**What biaxial strain in the (0001) plane gives Nb2CN (R-3m) the density we want?**

At which biaxial strain in the (0001) plane does the density of Nb2CN (R-3m) reach 8.08 g/cm³, give or take 0.02 g/cm³? Calculations with LDA in VASP can answer that. The choice is limited to the settings that can actually be calculated, namely 0, +1.2, +2.4 and +3.6 %.

The first run, at +1.2 %, gives 8.19 g/cm³. With the current value too high, we can use a simple physical fact. Stretching a crystal usually lowers its density. Following this, the search moves to +3.6 % and obtains 7.98 g/cm³. The last two runs, joined by a straight line, reach the target at roughly +2.5 %. So the next run is at +2.4 %, the nearest setting available, giving 8.08 g/cm³. With this result inside the tolerance, the search is complete after three runs.